For Al2SeS (P-6m2), the question is which biaxial strain in the (0001) plane gives a minimum direct gap of 2.26 eV, within 0.02 eV. Calculations with PBE+D3(BJ), run in VASP 6.6.1, are used to answer it. Keep in mind that runs exist only for 0, +0.8, +1.6 and +2.4 %, so the answer must be one of these settings.

A first calculation at +2.4 % yields 1.87 eV. Run one used an extreme setting and fell short of the target. With only one direction left to try, +0.8 % came next and gave 2.25 eV. This is close enough to 2.26 eV to stop, after two runs in total.